Finding the strain along [0001] under uniaxial stress that gives Li3N (P6/mmm) the wanted band gap

Which strain along [0001] under uniaxial stress gives Li3N (P6/mmm) a band gap of 2.03 eV, within 0.01 eV? Calculations with HSE06@PBE in GPAW settle this. We relax the crystal structures with PBEsol before these calculations. We can run the calculations only at -1, -0.5, 0, +0.5 and +1 %.

Our first run uses 0 % and returns 2.08 eV. The value is too high. With only one run we cannot tell the direction, so a second run at -0.5 % follows and gives 2.11 eV. A straight line through the last two runs reaches the target at about +0.83 %. The nearest available setting is +1 %, which gives 2.03 eV. This meets the target of 2.03 eV within the tolerance, which ends the search after three runs.